To find the strain along [001] under uniaxial stress that brings the transverse strain of BaLaCd4 (F-43m) to 0.20 % within 0.04 %, a series of PET-OMAD-S calculations was run in UPET. Calculations are, however, available only at -1.5, -0.75, +0.75 and +1.5 %, so the answer must be drawn from these settings alone.

We begin at +1.5 %, which gives -0.43 %.
+0.75 % is the setting taken next. The reasoning is straightforward: the value is at present too low, and a crystal that is stretched in one direction usually shrinks across it. At +0.75 % the calculation gives -0.22 %.
Taking the last two results to lie on a straight line gives an estimate of about -0.75 %, and the run is made at the nearest available setting, -0.75 %. It gives 0.23 %.
This falls within the tolerance, and the search concludes after three runs.